This search asks which of 14 crystals of space group Cm that contain nitrogen has a density of 4.2 g/cm³ to within 0.3 g/cm³. Candidates are calculated one by one with PET-MAD-S 1.6, using UPET 0.3.1.

Below, each candidate is shown with its mean atomic mass, which is known beforehand.

```
candidate      mean atomic mass (u)
TaW3C2N2                         98
ZrHf5Ga2N2                      115
Al3Ga3P2N4                       34
AlGaIn3Sb3N2                     83
BaSr3Si4N8                       39
Y2Al3BN6                         29
Ga4B2As3N3                       47
In5BN6                           56
Y2ScAlGaN5                       39
TaNb2N3                          68
Na2LiSc3N3Cl3                    28
MgGe2SnN4                        43
GaIn5N6                          61
YSc2In3N6                        51
```

For crystals of space group Cm that contain nitrogen, earlier results suggest that the mean atomic mass and the density tend to rise together. That helps in choosing which candidate to try. Our first choice is Ga4B2As3N3, with a result of 5.3 g/cm³. Too high, so we pick a lower mean atomic mass. For BaSr3Si4N8, with 39 u, we get 4.6 g/cm³. Linear estimation from the last two results points to a mean atomic mass of about 34 u. Next is Al3Ga3P2N4, closest at 34 u, giving 4.2 g/cm³. This is the crystal we were after, which ends the search after three runs.